### Mean nearest-neighbour distance of TaAs (I4_1md) as a function of biaxial strain in the (001) plane

At which biaxial strain in the (001) plane does the mean nearest-neighbour distance of TaAs (I4_1md) reach 2.570 Å, to within 0.001 Å? Calculations with LDA in Quantum ESPRESSO answer this. Calculations are limited to -2.25, -1.5, -0.75 and 0 %.

Starting at 0 %, the value comes out at 2.581 Å.

The value so far is too high. Since stretching a crystal usually moves its atoms apart, the next setting is -1.5 %, on the side this points to. It gives 2.570 Å.

This lies close enough to the target of 2.570 Å, and the search stops after two runs.